**A search among crystals of four elements for a chosen effective electron mass**

The task is to identify, from 10 crystals of four elements, a crystal whose effective electron mass equals 0.445 mₑ within 0.050 mₑ. I proceed candidate by candidate, calculating the effective electron mass with r2SCAN in GPAW. For each candidate I already have the band gap from previous calculations, which the following table lists.

```json
[
  {"candidate": "NbAlSi2O8", "structure": "I-4m2", "band gap (eV)": 3.66},
  {"candidate": "RbPbI2Br", "structure": "Pmmm", "band gap (eV)": 2.56},
  {"candidate": "Be2SiGeAs4", "structure": "I-4", "band gap (eV)": 0.88},
  {"candidate": "Li4SiGeS6", "structure": "P1", "band gap (eV)": 3.02},
  {"candidate": "Zr2Si2SO7", "structure": "Cm", "band gap (eV)": 3.26},
  {"candidate": "Al3Ga3In2As8", "structure": "C2", "band gap (eV)": 0.95},
  {"candidate": "Zn3PbSe2S2", "structure": "Cmm2", "band gap (eV)": 1.13},
  {"candidate": "Lu3Al4InO12", "structure": "R3", "band gap (eV)": 3.91},
  {"candidate": "Ca4SnPbO8", "structure": "P2/m", "band gap (eV)": 2.51},
  {"candidate": "Lu2ScAlO6", "structure": "I4/m", "band gap (eV)": 4.19}
]
```

My choice is guided by earlier results for crystals of four elements, in which those with a larger band gap mostly also show a larger effective electron mass.

I began with RbPbI2Br, for which the effective electron mass comes out as 0.535 mₑ. As the value is too high, I went on to Ca4SnPbO8, whose band gap of 2.51 eV is smaller. The calculation gives 0.446 mₑ. This is the crystal I was looking for, so the search ends here, after two runs.